Target lattice parameter c of NbAl2 (I4/mmm): search over pressure

At which pressure does the lattice parameter c of NbAl2 (I4/mmm) reach 9.9861 Å, within 0.0100 Å? Calculations with PBEsol in VASP answer this. No settings other than 0, 3, 6 and 9 GPa are available for runs.

At 0 GPa the result is 10.1248 Å. So far the result is too high, and because pressure usually shortens the lattice parameters, the search moves to 3 GPa: 10.0496 Å. A linear estimate through the last two results gives about 5.5 GPa. Nearest available is 6 GPa: 9.9835 Å. This is within the tolerance. The search is complete after three runs.

The table below gives every run in order of execution.

| pressure (GPa) | c (Å) |
|---|---|
| 0 | 10.1248 |
| 3 | 10.0496 |
| 6 | 9.9835 |